## Search over share of Si replaced by Ge for a chosen lattice parameter c of CoNiSi4 (P4/mmm)

A lattice parameter c of 5.4128 Å, within 0.0040 Å, is targeted for CoNiSi4 (P4/mmm) by varying the share of Si replaced by Ge. All runs were made in SevenNet with SevenNet-l3i5. The available settings are limited to 0, 6.25, 12.5 and 25 %.

The initial run was done at 0 % and yields 5.3728 Å.

A result that is too low at the edge of the range leaves only one direction open. Accordingly, 12.5 % was chosen next, giving 5.4142 Å.

This falls within the tolerance, so the search is complete after two runs.